Among 12 crystals of space group P2_1/c, we look for a crystal whose band gap equals 3.4 eV within 0.2 eV. Each candidate is calculated in turn with PBE0@PBE in GPAW. Before these calculations, the crystal structures are relaxed with PBEsol.

The following table gives the mean atomic mass of each candidate, available before the search.

<table>
<tr><th>candidate</th><th>mean atomic mass (u)</th></tr>
<tr><td>Ca2ZrSnS6</td><td>48.25</td></tr>
<tr><td>Zn3N2O8</td><td>27.09</td></tr>
<tr><td>CsGaSe3</td><td>87.91</td></tr>
<tr><td>WTeO6</td><td>50.93</td></tr>
<tr><td>CsHSO4</td><td>32.85</td></tr>
<tr><td>ZrHfO4</td><td>55.62</td></tr>
<tr><td>CsBSe3</td><td>76.13</td></tr>
<tr><td>SrMgO4</td><td>29.32</td></tr>
<tr><td>Zn3P2O8</td><td>29.70</td></tr>
<tr><td>GeTe2O6</td><td>47.09</td></tr>
<tr><td>OsSbSe</td><td>130.32</td></tr>
<tr><td>Sr2CaWO6</td><td>49.52</td></tr>
</table>

Earlier results for crystals of space group P2_1/c show that those with a higher mean atomic mass mostly have a smaller band gap, and this trend guides the choice among the candidates.

1. The search begins with CsHSO4, which yields 8.3 eV.
2. Being above the target, this points to a crystal with a higher mean atomic mass, and OsSbSe, at 130.32 u, yields 2.4 eV.
3. The value falls short of the target, and we choose CsGaSe3, whose mean atomic mass is lower at 87.91 u. It gives 3.4 eV.

This crystal therefore matches the target of 3.4 eV, and the search stops after three runs.